## Which strain along [100] under uniaxial stress gives Ga2In3Sb5 (Cm) the wanted mean nearest-neighbour distance

This search looks for the strain along [100] under uniaxial stress that gives Ga2In3Sb5 (Cm) a mean nearest-neighbour distance of 2.7119 Å, within 0.0010 Å. Each run is a calculation with r2SCAN in VASP 6.6.1. Runs were possible at a fixed set of values, namely -2.4, -1.2, 0, +1.2 and +2.4 %.

A first run at 0 % returns 2.7296 Å.
The result is too high. Basic physics says that stretching a crystal usually moves its atoms apart. This makes -1.2 % the sensible next setting. It returns 2.7223 Å.
Drawing a straight line through the last two results points to about -2.9 %. The closest setting we can use is -2.4 %. It gives 2.7118 Å.
The value falls within the tolerance. With three runs, the search is complete.